Which of 11 crystals that contain phosphorus has a minimum direct gap of 0.615 eV, within 0.100 eV? To answer this, the minimum direct gap is computed for each candidate in turn, with GLLB-SC in GPAW. The structures used here had been relaxed previously with a separate method, PBE.

Known values of the mean atomic mass for all candidates are given in the table.

```
candidate     structure  mean atomic mass (u)
CuP2             P2_1/c                 41.83
AlInAsP            P3m1                 61.92
GaP         zinc blende                 50.35
Al2SbP              R3m                 51.67
Ga3As2P          P6_3mc                 65.00
Al2GaPN2           P2_1                 30.45
B6P                R-3m                 13.69
In3AsP2            P3m1                 80.22
Al6Sb2AsP3           C2                 47.77
Al4SbAsP2          Pmm2                 45.82
Zn3P2O8            C2/c                 29.70
```

Earlier results for crystals that contain phosphorus show that a higher mean atomic mass mostly goes with a smaller minimum direct gap. This tendency guided the choice of candidates.

The search begins with AlInAsP, which gives 1.483 eV. The value exceeds the target. The next candidate therefore has a higher mean atomic mass: Ga3As2P, at 65.00 u, which gives 1.117 eV. This result is too high, so a crystal with a higher mean atomic mass is taken next: In3AsP2, with 80.22 u. It gives 0.547 eV. This crystal is therefore the one sought.